Finding the biaxial strain in the (001) plane that gives NbAs (I4_1md) a chosen in-plane stress

Calculations with PET-OMAD-S in UPET seek the biaxial strain in the (001) plane at which the in-plane stress of NbAs (I4_1md) equals −4.001 GPa, within 0.500 GPa. Calculations are available only at -2, -1, +1 and +2 %.

A first calculation at −1 % yields −2.619 GPa.

The last result was too high. In general, more stretching needs more tensile stress. This led to −2 % as the next setting, with a result of −5.259 GPa. The results for −2 % and −1 % lie on either side of the target of −4.001 GPa. These two settings are neighbours, so no setting between them is available. Neither result is within the tolerance. The nearer one is −2 %, at −5.259 GPa. A straight line between them gives about −1.5 %.